## Finding the biaxial strain in the (0001) plane that gives SiC (R3m) a target mean nearest-neighbour distance

The task is to find the biaxial strain in the (0001) plane that gives SiC (R3m) a mean nearest-neighbour distance of 1.8960 Å, to within 0.0004 Å. The runs use PBEsol in VASP 6.6.1. Calculations are available only at the following settings: 0, +1.5, +3 and +4.5 %.

We start at 0 % and obtain 1.8863 Å. So far the result is too low. It is known that stretching a crystal usually moves its atoms apart. The search therefore continues with +1.5 % and obtains 1.8939 Å. Continuing in the same direction, the run at +3 % yields 1.8961 Å. Here the result meets the tolerance, and the search ends.